Which of 10 crystals that contain zinc has a transverse speed of sound of 2.7 km/s, within a tolerance of 0.1 km/s? To answer this, the transverse speed of sound is computed for each candidate in turn with PBEsol in VASP.

Earlier calculations provide the mean nearest-neighbour distance of each candidate, as listed in the following table.

<table>
<tr><th>candidate</th><th>mean nearest-neighbour distance (Å)</th></tr>
<tr><td>Zn2HgS3 (I-4m2)</td><td>2.3630</td></tr>
<tr><td>Zn3BeS4 (P3m1)</td><td>2.2356</td></tr>
<tr><td>Zn3Se2S (I-4m2)</td><td>2.3870</td></tr>
<tr><td>ZnSiO3 (Amm2)</td><td>1.7059</td></tr>
<tr><td>ZnCd2N2 (I4/mmm)</td><td>2.0640</td></tr>
<tr><td>ZnCd2Te3 (Imm2)</td><td>2.6908</td></tr>
<tr><td>BaZn (R-3m)</td><td>3.4484</td></tr>
<tr><td>ZnO (P4_2/mnm)</td><td>1.9417</td></tr>
<tr><td>ZnCdO2 (P4/mmm)</td><td>2.2589</td></tr>
<tr><td>Rb3KZnP2 (R3m)</td><td>2.8640</td></tr>
</table>

The choice of candidates rests on earlier findings for crystals that contain zinc, according to which their mean nearest-neighbour distances and transverse speeds of sound mostly vary in opposite directions. Starting with Zn3BeS4, the calculated transverse speed of sound amounts to 3.1 km/s. Because this value is above the target, the next calculation concerns ZnCd2Te3, whose mean nearest-neighbour distance is larger, at 2.6908 Å. It returns 1.7 km/s. Joining the last two results by a straight line indicates a mean nearest-neighbour distance of roughly 2.3657 Å for the target. The nearest remaining candidate is Zn2HgS3 (2.3630 Å), which gives 2.2 km/s. Because this value is below the target, the next calculation concerns ZnCdO2, whose mean nearest-neighbour distance is smaller, at 2.2589 Å. It returns 2.7 km/s. With this value the search is complete, as this crystal meets the requirement.